We searched for the biaxial strain in the (001) plane that gave ZrHfO4 (Pmmn) a volume per atom of 11.83 Å³, within 0.02 Å³. The calculations used MACE-MPA-0 in MACE 0.3.16. The answer had to come from runs at 0, +0.8, +1.6 and +2.4 %. Those were the only settings allowed.

At 0 %, the first run gave 11.53 Å³.

We had a value that was too low. The physics was clear: stretching a crystal usually gives it more volume. So +0.8 % came next. Its result was 11.67 Å³.

A straight line through the last two runs reached the target at about +1.71 %. The nearest available setting was +1.6 %. It gave 11.83 Å³.

That met the tolerance. The search was over after three runs.